We look for the strain along [0001] under uniaxial stress at which MgZnO2 (R-3m) has a mean nearest-neighbour distance of 2.1388 Å, within 0.0007 Å, using MACE-MPA-0 calculations in MACE. Calculations are available only at the following settings: -2, -1, 0, +1 and +2 %.

We start at +2 % and obtain 2.1479 Å. The value so far is too high. Since stretching a crystal usually moves its atoms apart, the next run moves to 0 %, which gives 2.1406 Å. Continuing in the same direction, the run at -1 % yields 2.1372 Å. No setting meets the tolerance. The target of 2.1388 Å lies between the results for the neighbouring settings -1 % and 0 %, but neither is close enough. The nearer one is -1 %, with 2.1372 Å. A straight line between the two results reaches the target at about -0.5 %.